Searching among crystals that contain gallium for a crystal with a given shear modulus

Question: which of these 17 crystals that contain gallium reaches a shear modulus of 17 GPa, within 2 GPa? I answer it by calculating candidates one by one with PET-OMAD-S in UPET. I start from the formation energies found in earlier calculations, listed here for each candidate.

\begin{tabular}{lr}
\hline
candidate & formation energy (eV/atom) \\
\hline
Ga2SbP (P3m1) & -0.19 \\
Ga2BAs2P (Imm2) & -0.15 \\
Ga2CuAgSe4 (Aem2) & -0.39 \\
Al2Ga3InP6 (Cm) & -0.41 \\
MgBe9Ga2 (P-62m) & 0.32 \\
ScAl3Ga2N6 (P3m1) & -1.20 \\
Ga6SbAs4P (R3) & -0.28 \\
GaInBiAs (Pmm2) & -0.05 \\
Ta3Ga2 (P4/mbm) & -0.33 \\
GaPt (P2\_13) & -0.65 \\
GaBSbAs (Immm) & 0.73 \\
ScGa3 (Cu3Au type) & -0.55 \\
Al3Ga2As5 (R3m) & -0.38 \\
Al3GaSbAs3 (Cm) & -0.32 \\
Ga3InP4 (P-43m) & -0.33 \\
Ga4InAs2N3 (R3m) & -0.13 \\
AlGaS3 (R3c) & -0.83 \\
\hline
\end{tabular}

I choose using a trend from earlier results for crystals that contain gallium: where the formation energy is higher, the shear modulus is mostly lower. I begin with Al2Ga3InP6 and get a shear modulus of 40 GPa. To bring the value down I need a higher formation energy, so I calculate GaInBiAs (-0.05 eV/atom) and find 18 GPa. That matches the target of 17 GPa within the tolerance, so I stop here.